The aim is to find the biaxial strain in the (0001) plane at which the volume per atom of WO3 (P6/mmm) reaches 15.130 Å³, within 0.020 Å³. Calculations with LDA in SIESTA answer this. Only the settings 0, +0.5, +1 and +1.5 % were available for the runs.

We begin at +1 %. The result is 14.981 Å³. The result so far is too low. It is known that stretching a crystal usually gives it more volume. The next run therefore uses +1.5 %. It gives 15.121 Å³. This value meets the target of 15.130 Å³ within the tolerance. The search is complete.